## Density of HfTi2NbO8 (Pmmm) as a function of biaxial strain in the (001) plane

At what biaxial strain in the (001) plane does the density of HfTi2NbO8 (Pmmm) come to 5.817 g/cm³, within 0.010 g/cm³? To answer this, we carried out SevenNet-0 calculations with SevenNet 0.13.0. Only the settings -1, 0, +1 and +2 % are accessible in these calculations.

Starting at 0 %, we obtain 5.901 g/cm³. Our value is too high. We know that stretching a crystal usually lowers its density, so the next setting to try is +2 %, and it yields 5.739 g/cm³. A straight line through the last two runs reaches the target at about +1.0 %. The nearest available setting is +1 %, which gives 5.819 g/cm³. With 5.819 g/cm³ at +1 %, the target is met, after three runs.